### A target minimum optical phonon frequency among crystals with the half-Heusler structure

There are 13 crystals with the half-Heusler structure to choose from. We want one whose minimum optical phonon frequency is 97 cm⁻¹, within 4 cm⁻¹, and we calculate one candidate at a time with AM05 in VASP.

Earlier calculations give the mean nearest-neighbour distance of each candidate. The table below lists these values.

```
candidate  mean nearest-neighbour distance (Å)
PtReSb                                    2.66
ScPtSb                                    2.73
MnNiSb                                    2.52
ThNiSn                                    2.81
MgPtSb                                    2.72
ThPtSn                                    2.91
MgInSb                                    3.04
YPtSb                                     2.83
ZrPdGe                                    2.64
TiNiSb                                    2.54
TiPdGe                                    2.55
ThPdSn                                    2.91
MgAuSb                                    2.79
```

In earlier results for crystals with the half-Heusler structure, crystals with a larger mean nearest-neighbour distance mostly show a lower minimum optical phonon frequency. The choice of candidate follows this trend.

The first candidate is YPtSb, which gives 132 cm⁻¹.

That is too high, so next we pick a crystal with a larger mean nearest-neighbour distance: ThPtSn, at 2.91 Å. It gives 114 cm⁻¹.

From the last two points, a straight line gives a mean nearest-neighbour distance of about 2.99 Å for the target. We pick MgInSb, whose mean nearest-neighbour distance of 3.04 Å is nearest, and obtain 95 cm⁻¹.

We are now within the tolerance, so this is the crystal the search was meant to find.